Tuning the mean nearest-neighbour distance of HfV5CN5 (P3m1) by biaxial strain in the (0001) plane

Runs with MACE-MPA-0 in MACE 0.3.16 are used to find the biaxial strain in the (0001) plane at which HfV5CN5 (P3m1) reaches a mean nearest-neighbour distance of 2.0892 Å. A deviation of up to 0.0010 Å is accepted. The settings available for runs are -3.6, -2.4, -1.2 and 0 %, and no others.

We start at 0 %. The result is 2.1124 Å. The value so far is too high. We know that stretching a crystal usually moves its atoms apart. This points to -1.2 % as the next setting. It gives 2.1042 Å. By a linear estimate, the target lies at about -3.4 %. The next run is at -3.6 %, the nearest available setting. It yields 2.0887 Å. This is within the tolerance of the target, 2.0892 Å. The search ends here, after three runs.